The target is a density of 12.108 g/cm³ for Ta3V3GaGe (R3), within 0.050 g/cm³. We calculate with PBEsol in VASP 6.6.1 to locate the pressure that gives it. Runs are available at 0, 5, 10 and 20 GPa and at no other setting.

We start at 0 GPa and obtain 11.565 g/cm³. It is known that pressure raises the density. As the present result is too low, the search continues with 5 GPa and finds 11.855 g/cm³.

From the last two runs, a linear estimate puts the target at about 9.4 GPa. The run at 10 GPa, the nearest available setting, returns 12.125 g/cm³. With this the search reaches 12.108 g/cm³ within the tolerance and stops.